At which biaxial strain in the (001) plane does the band gap of Mg3ZnO4 (Cmmm) come to 3.0 eV, within 0.1 eV? The question was answered with PBE calculations carried out in the unnamed code. Runs are available at -1.2, 0, +1.2 and +2.4 % and at no other settings, which means the setting in question can only be one of these.

At 0 %, the first value obtained is 3.2 eV. As the result is too high and the direction of change is not yet known, the next run is placed at -1.2 %, which yields 3.3 eV.

Drawing a straight line through the two most recent points puts the target at roughly +2.4 %, and the run at +2.4 %, the nearest available setting, yields 2.8 eV. A straight line through the last two runs reaches the target at about +1.0 %, so the nearest available setting, +1.2 %, is taken next and gives 3.0 eV. This satisfies the tolerance, and the search is complete.

Taken together, the runs described above are summarized below in the order of their execution.

```
strain (%),band gap (eV)
0,3.2
-1.2,3.3
2.4,2.8
1.2,3.0
```